Calculations with PBE+D3(BJ) in SIESTA are used to establish the thickness of a film with (110) faces that gives AgGaS2 (I-42d) an electron affinity of 4.088 eV, to within 0.020 eV. Structural relaxation was carried out in advance with r2SCAN. No settings other than 6, 10, 14 and 18 Å are available for runs.

The first run, at 10 Å, gives 3.919 eV. Too low a value is obtained, and with one run alone the direction cannot be judged. A second run at 18 Å gives 4.095 eV. The tolerance is met, and no further runs are needed. In all, two runs were made.